We look for the strain along [001] under uniaxial stress at which BaSb2 (P2_1/m) has a uniaxial stress of 0.282 GPa, within 0.050 GPa, using PBEsol in VASP. We can run the calculations at -2.4, -1.2, +1.2 and +2.4 %, and at no other settings.

We start at −1.2 % and obtain −0.278 GPa. Because more stretching needs more tensile stress, a value that is too low calls for +2.4 % next. This run gives 0.492 GPa.

A straight line through the two latest results hits the target at about +1.4 %. The closest setting is +1.2 %, with a result of 0.258 GPa. The run at +1.2 % gives 0.258 GPa, which meets the target of 0.282 GPa. This took three runs.